The goal is a minimum direct gap of 0.466 eV, within 0.005 eV, for AlGa6SbAs6 (Cm). The setting to adjust is the biaxial strain in the (001) plane, and each run uses PBE in SIESTA 5.4.2. The crystal structures were relaxed beforehand with PBEsol, a different method from the one used for these values. You may choose from -1.6, -0.8, 0 and +0.8 %, and no other settings are possible.

We start at +0.8 % and obtain 0.372 eV. Since the starting setting was an extreme one and its result came out too low, the search can only move in one direction. Trying -0.8 % gives 0.444 eV. The last two runs, joined by a straight line, point to about -1.29 %. At -1.6 %, the nearest setting available, the result is 0.469 eV. Since this is within the tolerance, no further runs are needed. In total the search took three runs.